### Finding the strain along [001] under uniaxial stress that gives C (diamond) a chosen volume per atom

Using PBEsol in Quantum ESPRESSO 7.5, I searched for the strain along [001] under uniaxial stress at which C (diamond) has a volume per atom of 5.67 Å³, with a tolerance of 0.01 Å³. Only a fixed set of settings was available for the calculations, namely 0, +1.5, +3 and +4.5 %, so the answer has to be one of these.

I started at +1.5 %, which gives 5.69 Å³.

It is known that stretching a crystal usually gives it more volume. As the result up to this point was too high, this pointed towards 0 %, which gave 5.63 Å³.

The search found no setting within the tolerance. The results for 0 % and +1.5 %, which are neighbours, lie on either side of the target of 5.67 Å³. Of these, +1.5 % is closer, with 5.69 Å³. By linear interpolation, the target would be reached at about +1.0 %.